Matching a target lattice parameter a among crystals of the CsCl type

This search looked for a crystal among 8 crystals of the CsCl type whose lattice parameter a came to 3.46 Å within 0.02 Å, calculating each candidate in turn with r2SCAN+rVV10 in the unnamed code. The known values of mean atomic mass for the candidates were:

| candidate | mean atomic mass (u) |
|---|---|
| TlI | 165.6 |
| AuZn | 131.2 |
| TiOs | 119.0 |
| RuAl | 64.0 |
| HfOs | 184.4 |
| RhAl | 64.9 |
| HfCo | 118.7 |
| GdRh | 130.1 |

In earlier results for crystals of the CsCl type, those with a higher mean atomic mass had mostly shown a larger lattice parameter a. The candidates were selected on this basis.

RhAl was calculated first and gave 2.97 Å.

The result fell short of the target, and TiOs, whose mean atomic mass was 119.0 u, was chosen for its higher mean atomic mass. It gave 3.07 Å.

Since the value was below the target, the search moved to a higher mean atomic mass with TlI, at 165.6 u, which gave 4.19 Å.

From the last two results, a straight line gave a mean atomic mass of roughly 135.2 u for the target. AuZn, with 131.2 u, was nearest among those left and gave 3.13 Å.

After four runs, the search was closed with no crystal found. The guiding rule and the earlier results placed the mean atomic mass of the wanted crystal between 131.2 u and 165.6 u. No candidate left to try lay in this interval. The nearest value obtained was 3.13 Å, for AuZn.